## Finding the share of Sn replaced by Pb that gives Si4Ge3Sn3 (Cm) a target lattice parameter c

For Si4Ge3Sn3 (Cm), we look for the share of Sn replaced by Pb at which the lattice parameter c comes to 17.56 Å within 0.02 Å. All runs use PET-MAD-S 1.6 and are done in UPET. Runs can be done at 0, 33.3, 50, 83.3 and 100 %, but not at any setting in between or beyond.

A first calculation at 33.3 % yields 17.32 Å. The value is below the target, but one run alone cannot tell us which way to move. A second run at 50 % gives 17.39 Å. A straight line through the last two runs reaches the target at about 91 %. The nearest available setting is 83.3 %, which gives 17.57 Å. With 17.57 Å at 83.3 %, the target of 17.56 Å is met after three runs.